**Matching a wanted band gap within crystals of space group Imm2**

We search 9 crystals of space group Imm2 for a band gap of 0.5 eV, within 0.1 eV. Each candidate is calculated in turn with r2SCAN+rVV10 in VASP.

Earlier calculations give the formation energy of each candidate. The table lists these values.

| candidate | formation energy (eV/atom) |
|---|---|
| SiC | 0.171 |
| TaMo3Se8 | -0.786 |
| MgCd2Pb3O6 | -1.328 |
| GeSn2Pb2 | 0.181 |
| LaLuAl2O6 | -3.701 |
| Al2GaBi3 | 0.025 |
| SiSn8C | 0.388 |
| AlB3N4 | -1.024 |
| YGaInN3 | -0.723 |

The choice follows a trend seen in earlier results for crystals of space group Imm2. Those with a higher formation energy mostly have a smaller band gap.

1. AlB3N4 is calculated first. It gives 3.1 eV.
2. The result is too high. We turn to a higher formation energy and choose SiSn8C (0.388 eV/atom). It yields 0.0 eV.
3. From the last two results, a linear estimate gives a formation energy of about 0.160 eV/atom. Among the remaining crystals, SiC is nearest, at 0.171 eV/atom. The calculation gives 0.5 eV.

The crystal matches the target within the tolerance. The search ends.